To find the pressure at which KYS2 (R-3m) has a lattice parameter c of 21.559 Å within 0.030 Å, runs at several settings are calculated with PBE in ABINIT 10.8.3. Calculations are available only at 0, 1, 2 and 3 GPa.

Starting at 0 GPa, the result is 22.084 Å.

So far the value is too high. It is known that pressure usually shortens the lattice parameters, and this points to 1 GPa as the next setting. The calculation there gives 21.884 Å.

On a straight line through the last two runs, the target falls at roughly 2.6 GPa. The next run is therefore at 3 GPa, which gives 21.547 Å.

With 21.547 Å at 3 GPa, the target is met. The search needed three runs.